### Finding a target minimum direct gap among crystals of space group Fm-3m

The goal is to find, among 17 crystals of space group Fm-3m, one with a minimum direct gap of 4.173 eV ± 0.200 eV. Each candidate is calculated with r2SCAN in the unnamed plane-wave code.

Previous calculations provide the formation energy of every candidate, as listed below.

| candidate | formation energy (eV/atom) |
|---|---|
| Sr2HfSnO6 | -3.0517 |
| Sr6HfO8 | -3.1800 |
| Ba2SiGeO6 | -2.5221 |
| Ba2ZrPbO6 | -2.7660 |
| Sr2HfTiO6 | -3.5332 |
| Sr2NbInO6 | -2.8622 |
| Cs2ZrI6 | -1.6404 |
| Ba2TaInO6 | -2.9800 |
| Cs2GePbCl6 | -1.6390 |
| Na3Bi | -0.4886 |
| CaSnF6 | -3.3193 |
| CsLiTa2O6 | -2.6611 |
| Ba2SbPO6 | -2.2580 |
| PbF3 | -2.2775 |
| MgSn2TeO6 | -1.4344 |
| Ca6BiSbN2 | -1.2572 |
| Cs2InAgF6 | -2.6429 |

Among crystals of space group Fm-3m, a higher formation energy has mostly gone with a smaller minimum direct gap in earlier results. The search uses this to pick candidates. We start with Cs2InAgF6. Its minimum direct gap comes out as 2.758 eV. Below the target, so the search turns to a lower formation energy. CaSnF6, at -3.3193 eV/atom, yields 6.669 eV. A straight line through the last two results puts the target at a formation energy of about -2.8876 eV/atom. Of the remaining candidates, Sr2NbInO6 comes nearest (-2.8622 eV/atom) and gives 4.194 eV. The search therefore ends here, with this crystal as the one sought.